Task: find the pressure at which the mean nearest-neighbour distance of Ni3Cu3Sn2 (Pmm2) reaches 2.5807 Å, within 0.0020 Å. Calculations use PET-OMat-S in UPET 0.3.1. Runs are possible at 0, 2, 4 and 6 GPa only.

Start at 0 GPa. Result: 2.6026 Å.

It is known that pressure usually brings the atoms closer together. The value is too high, so 4 GPa is the next setting. It gives 2.5810 Å. This falls within the tolerance, and the search is done.